At which biaxial strain in the (001) plane does the volume per atom of HfO2 (P4_2/nmc) reach 11.03 Å³, within 0.04 Å³? This is answered with PBE calculations in VASP. Runs are available only at -2, -1, 0, +1 and +2 %.

Starting at 0 %, the calculation gives 11.22 Å³.

Current result: too high. Because stretching a crystal usually gives it more volume, the search moves to −1 %. Result: 11.05 Å³. The target is 11.03 Å³, and this result is within tolerance. The search ends after two runs.